The aim is to find the strain along [001] under uniaxial stress at which Ba2TiSnO6 (P4/mmm) attains a density of 6.604 g/cm³ (tolerance 0.007 g/cm³). Calculations with rigid-ion Morse in LAMMPS are used to answer this. Results can be obtained at -2.4, -1.2, 0, +1.2 and +2.4 %. Intermediate or additional settings are not available.

Starting at 0 %, the value obtained is 6.650 g/cm³. At this stage the result is too high. It is known that stretching a crystal usually lowers its density. The search therefore moves to +2.4 %, where the value is 6.586 g/cm³. A straight line through the last two runs reaches the target at about +1.7 %. The nearest available setting, +1.2 %, gives 6.619 g/cm³. The search ends without a suitable setting. Settings +1.2 % and +2.4 % are adjacent and bracket the target of 6.604 g/cm³, but both results fall outside the tolerance. Of the two, +1.2 % comes closest, at 6.619 g/cm³. A straight line between them would meet the target near +1.7 %.